Matching a wanted electron affinity among films with (110) faces

In this exercise we look among 13 films with (110) faces for one with an electron affinity of 3.1 eV, within 0.1 eV. The electron affinity is calculated for one candidate at a time with PBE in VASP. All calculations start from structures that were relaxed with PBEsol in a previous step. From earlier calculations we know the band gap of each candidate, and these values are collected in the table that follows.

```
candidate          crystal structure                    film  band gap (eV)
InCuSe2(110)                   I-42d                   8.2 Å            0.7
SiO2(110)                     C222_1                   8.7 Å            5.2
ZrO2(110)                   I4_1/amd                   4.2 Å            2.7
PbSe(110)                  rock salt                  17.5 Å            0.7
AlSb(110)                zinc blende                  10.9 Å            0.5
CdTe(110)                zinc blende                  13.8 Å            1.3
ScAlN2(110)                   P4/mmm                  17.2 Å            1.1
GaInP2(110)                    I-42d                   8.0 Å            1.3
SiGe(110)                zinc blende         7.8 Å, H-capped            1.2
SiTe2(110)                     I-42d                  20.0 Å            0.9
NaAgO(110)              half-Heusler                   5.9 Å            0.4
CuBS2(110)                     I-42d                   7.0 Å            1.4
Li3Al3Cl2F10(110)                  –  9 Å, Cl at the surface            5.4
```

Earlier results for films with (110) faces show that those with a larger band gap mostly have a smaller electron affinity, and we use this to guide the choice of candidates.

The calculation for Li3Al3Cl2F10(110), our first candidate, yields 2.8 eV. Too low. A crystal with a smaller band gap should bring us closer, so we try SiO2(110) with 5.2 eV, which gives 3.1 eV. This matches the target of 3.1 eV, so the search stops after two runs.